# A search over biaxial strain in the (111) plane for a given mean nearest-neighbour distance in ZnNi2O4 (spinel)

To see at which biaxial strain in the (111) plane ZnNi2O4 (spinel) attains a mean nearest-neighbour distance of 1.9245 Å, within 0.0020 Å, we run a sequence of calculations with PBEsol in VASP 6.6.1. The calculations are limited to a fixed set of settings, namely -2, -1, 0, +1 and +2 %, and no values in between are available.

The first calculation is done at 0 %. It gives 1.9388 Å. The value so far is too high. Since stretching a crystal usually moves its atoms apart, the next setting should lie on the side this indicates, and so we take -1 %, which gives 1.9252 Å. This result is within the tolerance, so the search is finished.